For ZnGeN2 (Pna2_1), the task is to locate the thickness of a film with (100) faces that gives a surface energy of 1.967 J/m², with a tolerance of 0.002 J/m². The runs are done with LDA in Quantum ESPRESSO 7.5. It is worth keeping in mind that the runs are limited to a fixed set of settings, namely 5.4, 8.1, 10.8 and 13.5 Å.

We start at 8.1 Å and obtain 1.939 J/m². That is too low, and a single run does not show which way to move, so a second run follows at 10.8 Å. It gives 1.967 J/m². This result is close enough to the target of 1.967 J/m², and the search stops after two runs.